### Crystals of space group Cm with a desired effective electron mass

PBEsol calculations in the unnamed code, one candidate at a time, are used to find which of 15 crystals of space group Cm reaches an effective electron mass of 0.672 mₑ within 0.030 mₑ. Each candidate's band gap, taken from earlier calculations, is listed in the table.

```
candidate      band gap (eV)
AlGa2InSb2AsP           0.37
W2PN3                   0.62
SnPBr                   0.31
Y7AlN8                  1.10
MgZn4O5                 1.05
Mg2ZnHgS4               1.21
CaInAgSe3               0.36
K2Li3TlI3Br3            3.30
La5YO9                  3.81
YGa2BN4                 1.12
ZrHf3Si4C8              0.57
Al5In2Sb4AsP2           0.49
CaGe2Sn3O6              1.11
Al2InSb2As              0.54
ScGa2In3N6              0.82
```

The choice is guided by earlier results for crystals of space group Cm: those with a larger band gap mostly have a larger effective electron mass. First, CaGe2Sn3O6 is calculated: 0.422 mₑ. Since the value lies below the target, we turn to Mg2ZnHgS4, whose band gap is larger at 1.21 eV. It gives 0.391 mₑ. The result of Mg2ZnHgS4 moved away from the target, against the rule of thumb, so the band gap is not all that counts. The search continues. Since the value lies below the target, we turn to K2Li3TlI3Br3, whose band gap is larger at 3.30 eV. It gives 0.689 mₑ. This crystal meets the target of 0.672 mₑ, ending the search after three runs.